A crystal with a chosen mean nearest-neighbour distance among crystals that contain germanium

The task is to find which of 13 crystals that contain germanium has a mean nearest-neighbour distance of 1.71 Å, to within 0.04 Å. We work through the candidates one by one. The calculations use PBEsol in VASP 6.6.1. The table below gives the known mean atomic mass of every candidate.

| candidate | structure | mean atomic mass (u) |
|---|---|---|
| Mg2GeH2O5 | Imm2 | 20 |
| Zr2SiGeO8 | Cm | 34 |
| Ge2Bi2O7 | Fd-3m | 61 |
| GeP2Te4 | I-4m2 | 92 |
| Ti2GeSnO8 | Cmm2 | 35 |
| SrCaScGeO6 | F-43m | 34 |
| CsGeI3 | P4/mbm | 117 |
| Ge4TeSe2S | Pmmm | 76 |
| MgCdGe2O6 | Pmn2_1 | 38 |
| TiSiGeO6 | P2 | 27 |
| ZrCo6Si2Ge4 | P-6m2 | 61 |
| MgIr2Ge | Heusler | 120 |
| V6HgGe | Pm-3 | 72 |

I used a trend from earlier results for crystals that contain germanium. In these, a higher mean atomic mass mostly comes with a larger mean nearest-neighbour distance.

The search begins with Ti2GeSnO8. Its mean nearest-neighbour distance is 1.93 Å.

Since the result is too high, we look for a lower mean atomic mass. Mg2GeH2O5 has 20 u. Its result is 1.52 Å.

From the last two results, a straight line suggests a mean atomic mass near 27 u. We take TiSiGeO6, whose mean atomic mass is 27 u. The result is 1.68 Å.

This result is within the tolerance, so the search is over. This is the crystal we wanted.